**Finding the share of Na replaced by Rb that gives NaBr (rock salt) a desired mean nearest-neighbour distance**

The question addressed here is at which share of Na replaced by Rb the mean nearest-neighbour distance of NaBr (rock salt) reaches 3.430 Å, within 0.020 Å, and it is answered by PBEsol calculations in VASP. Calculations are available only at 0, 25, 50, 75 and 100 %, so the answer can be given only in terms of these settings.

A first calculation at 25 % gives a value of 3.130 Å.

The value lies below the target, but one run alone cannot show which way to go, and a second run at 75 % therefore follows. It gives 3.345 Å.

A straight line through the last two runs reaches the target at about 95 %. The nearest available setting is 100 %, which gives 3.424 Å.

The result is thus within the tolerance, which concludes the search after three runs.